Among 11 crystals of space group I4/mmm, we searched for one with an elastic constant C11 of 242 GPa, within 8 GPa, calculating one candidate at a time with UPET 0.3.1 at the PET-OMAD-S level. The mean nearest-neighbour distance of each candidate is known from earlier calculations and is listed in the following table.

```
candidate  mean nearest-neighbour distance (Å)
ScAu2                                     2.85
CuAuSn                                    2.67
VMo4Si10                                  2.56
Ba2Hg                                     3.51
Ba2Sb                                     3.53
Ta2CuRu                                   2.74
LaOs2Si2                                  2.56
Pb5Te4S                                   3.10
Ba3Lu2S6                                  2.67
V2Sn                                      2.63
Li2PdH4                                   1.80
```

Among crystals of space group I4/mmm, a larger mean nearest-neighbour distance has mostly gone with a lower elastic constant C11 in earlier results, and the choice of candidates is guided by this. The search starts with VMo4Si10, which yields an elastic constant C11 of 354 GPa. The value lies above the target, and the next candidate, Pb5Te4S, has a larger mean nearest-neighbour distance of 3.10 Å. It yields 68 GPa. A linear estimate from the last two results places the target near a mean nearest-neighbour distance of 2.77 Å. The closest remaining candidate is Ta2CuRu, with 2.74 Å. It gives 246 GPa. With this result, the search has found the crystal it was looking for, after three runs.